### Search over biaxial strain in the (0001) plane for a target minimum direct gap of CdCl2 (R-3m)

The aim was to find the biaxial strain in the (0001) plane at which the minimum direct gap of CdCl2 (R-3m) reached 3.51 eV, within 0.01 eV. Each run was a PBE+D3(BJ) calculation in Quantum ESPRESSO 7.5. Runs were possible only at -1, 0, +1 and +2 %.

The search began at 0 %, which gave 3.62 eV. Since the result was too high and a single run did not show the direction, -1 % was tried next. The value there was 3.64 eV. The last step went the wrong way, so the next run was at +1 %, on the other side. It gave 3.51 eV. This met the target within the tolerance. In all, three runs were made.